Which of 16 crystals that contain silver has an elastic constant C33 of 171.5 GPa, within 6.0 GPa? We calculate the elastic constant C33 for one candidate at a time with PET-OMAD-S in UPET 0.3.1.

The table below summarizes what earlier calculations give for the formation energy of each candidate.

| candidate | formation energy (eV/atom) |
|---|---|
| Ag2PbAsP (P4mm) | 0.242 |
| Zn2InAgSe4 (I-42m) | -0.508 |
| AgInTe2 (R3m) | -0.162 |
| InAg2Au (P3m1) | 0.011 |
| CuAgSn (I4mm) | 0.073 |
| La2AgPtGe2 (P-6m2) | -0.917 |
| Al3Ag (I4/mmm) | 0.029 |
| SrAl2Ag2 (I4/mmm) | -0.250 |
| Cu2AgRu (P3m1) | 0.286 |
| Mg3Ag13 (P4mm) | -0.128 |
| InAgAu4 (R3) | -0.096 |
| Cu4Ag2AuSn (P3m1) | 0.175 |
| GaAgSnS4 (I-4) | -0.453 |
| CuAgRu (I4mm) | 0.382 |
| InAg6Au (P4/mmm) | -0.044 |
| Al5Ag3 (P4/mmm) | -0.016 |

Looking at earlier results for crystals that contain silver, a higher formation energy usually comes with a higher elastic constant C33. The search makes use of this.

1. Our first calculation, for GaAgSnS4, yields 53.0 GPa.
2. Too low, so a higher formation energy is called for. The next choice is Cu4Ag2AuSn, at 0.175 eV/atom, and it yields 169.1 GPa.

That settles it: this is the crystal the search set out to find.